## Finding a Debye temperature match among crystals of space group C222 that contain oxygen

This search looks for a crystal among 8 crystals of space group C222 that contain oxygen whose Debye temperature comes to 469 K, to within 5 K. Each is calculated in turn with PET-OMat-S in UPET.

Candidates with their known mean atomic mass:

| candidate | mean atomic mass (u) |
|---|---|
| HfTa2VO8 | 59.94 |
| Hf3WO8 | 70.61 |
| TaNbV2O8 | 41.98 |
| ZrTiMo2O8 | 38.25 |
| ZrHf3O8 | 62.89 |
| Ti2NbVO8 | 30.63 |
| Zr3HfO8 | 48.35 |
| HfVMo2O8 | 45.78 |

The choice follows a trend seen before in crystals of space group C222 that contain oxygen. A higher mean atomic mass there mostly means a lower Debye temperature.

1. First candidate: ZrTiMo2O8. Debye temperature: 415 K.
2. Result too low. Next candidate Ti2NbVO8, mean atomic mass 30.63 u, lower than before. Result 469 K.

Match found after two runs: this is the crystal that was sought.